The question: which of 12 crystals of four elements has a minimum direct gap of 1.53 eV, within 0.10 eV? The minimum direct gap is calculated with r2SCAN in VASP, one candidate at a time. The following table lists the formation energy of the candidates. All values come from earlier calculations.

| candidate | formation energy (eV/atom) |
|---|---|
| Ca2HgC3N6 (C2/m) | -0.57 |
| BiCN2F (Cmcm) | -0.59 |
| CsRbPb2Br6 (P4/mmm) | -1.56 |
| KHf2AlO6 (P4/mmm) | -2.71 |
| CdSnTeSe (Ima2) | -0.34 |
| CsPbI2Br (Pmmm) | -1.39 |
| HfTiSi2O8 (P3) | -3.21 |
| Sr2HfSnO6 (I4/m) | -3.14 |
| ScAlIn2O6 (R3) | -2.68 |
| AlGa2InP4 (P-42m) | -0.52 |
| AlGaCu2O4 (C2/m) | -1.93 |
| Ga3InAsP3 (Amm2) | -0.45 |

Earlier results on crystals of four elements help here. Where the formation energy is higher, the minimum direct gap is mostly smaller. The next candidate is chosen on this basis.

1. Starting with HfTiSi2O8, we obtain 4.77 eV.
2. The last result is too high. So the next candidate has a higher formation energy: Ga3InAsP3, at -0.45 eV/atom. It gives 1.31 eV.
3. Linear estimate from the last two results: formation energy about -0.63 eV/atom. Closest remaining candidate BiCN2F (-0.59 eV/atom) gives 1.79 eV.
4. Too high. The next choice is AlGa2InP4, whose formation energy is higher, at -0.52 eV/atom. Its result is 1.78 eV.

The search ends here without a match. From the results so far and the rule that guided the search, the wanted crystal should have a formation energy between -0.52 eV/atom and -0.45 eV/atom. None of the untried candidates has a formation energy in that range. The closest result was that of Ga3InAsP3, at 1.31 eV.